Goal: a longitudinal speed of sound of 4.457 km/s (within 0.020 km/s) for BaAlGeH (P3m1), reached by changing the share of Ba replaced by Sr. Calculations were done with PET-OMAD-S in UPET. Only the settings 0, 33.3, 66.7 and 100 % were available for the runs.

The first run, at 33.3 %, gave 4.554 km/s.

The value was above the target. Since the direction was not yet known, we tried 100 % next and got 4.908 km/s.

A straight line through the last two runs reached the target at about 15 %. The nearest available setting was 0 %, which gave 4.449 km/s.

It lay within the tolerance, and the search stopped there.